## Crystals of three elements: search for a given formation energy

To find which of 13 crystals of three elements reaches a formation energy of -1.48 eV/atom within 0.10 eV/atom, we ran MACE-MPA-0+D3(BJ) calculations in MACE, one candidate at a time. Values of volume per atom for all candidates were available from earlier calculations:

| candidate | structure | volume per atom (Å³) |
|---|---|---|
| Al5InN6 | R32 | 10.56 |
| SnSeS | P-3m1 | 24.04 |
| Sn2SeS3 | Pmc2_1 | 22.95 |
| HfSn3O8 | Immm | 12.43 |
| Ba2Cl2O | Cmmm | 28.49 |
| Na2PbO2 | P2_12_12_1 | 16.39 |
| GaInSe2 | P3m1 | 27.33 |
| SiGeO4 | Pmn2_1 | 8.74 |
| ZnSn3O4 | P4mm | 17.18 |
| Sn3Se5S | Cm | 25.07 |
| LaAlTe3 | P3m1 | 34.66 |
| TaAlO4 | I-4m2 | 11.61 |
| ZrHfO4 | I4_1/a | 11.31 |

For crystals of three elements, earlier results indicated that the formation energy is mostly higher where the volume per atom is larger. The choice was guided by this. The search began with Sn2SeS3. Its formation energy was -0.52 eV/atom. This was too high, so a crystal with a smaller volume per atom came next: Na2PbO2, whose volume per atom is 16.39 Å³. It gave -1.43 eV/atom. So this was the crystal in question, found after two runs.